This section describes how I searched for the pressure at which the density of CsYTi2O6 (P4/mmm) equals 5.730 g/cm³ within 0.020 g/cm³, with calculations at the PBE level in VASP. Only 0, 2.5, 5, 7.5 and 10 GPa can be used as settings.

The first run, at 5 GPa, gives 5.661 g/cm³.
The value so far is too low. Since pressure raises the density, I moved to 7.5 GPa, which gave 5.735 g/cm³.
The value is within the tolerance, so the search was complete after two runs.